The aim is to identify, from 10 crystals of space group P3m1, a crystal whose volume per atom equals 30.266 Å³ with a tolerance of 0.400 Å³. Candidates are calculated one after another with PET-MAD-S 1.6+D3(BJ) in UPET 0.3.1.

The candidates and their known values of the mean atomic mass are given in the following table.

```
candidate  mean atomic mass (u)
W4Se7S                   110.02
Ga2InSb3                 103.26
In4Se3S                   91.03
AlIn5As6                  87.55
In2AsP                    83.88
GaInSe2                   85.62
WMoSeS3                   75.82
ScInSe3                   79.34
Zn3BeS4                   41.67
Si2Ge3Sn7                 92.09
```

Among crystals of space group P3m1, previous calculations show that a higher mean atomic mass generally accompanies a larger volume per atom. The selection is informed by this correlation.

In2AsP is calculated first and gives 26.636 Å³. The result is below the target, so Si2Ge3Sn7, with a higher mean atomic mass of 92.09 u, is calculated next and gives 29.173 Å³. With the value too low, a higher mean atomic mass is sought, and Ga2InSb3 (103.26 u) is selected. It returns 30.398 Å³. This crystal thus satisfies the target, and the search ends after three runs in total.